Setting the volume per atom of Al2GaInO6 (R3) through the biaxial strain in the (0001) plane

I search for the biaxial strain in the (0001) plane that gives Al2GaInO6 (R3) a volume per atom of 10.29 Å³, within 0.02 Å³. The runs use PBE in VASP. Keep in mind that the setup allows 0, +1, +2 and +3 % and nothing else.

Starting at 0 %, I get a value of 10.01 Å³. The value so far is too low. Since stretching a crystal usually gives it more volume, I move to +1 %, which gives 10.15 Å³. The linear estimate from the last two runs puts the target at about +2.0 %. At +2 %, the closest setting I can use, the value is 10.29 Å³. It falls within the tolerance, which ends the search after three runs.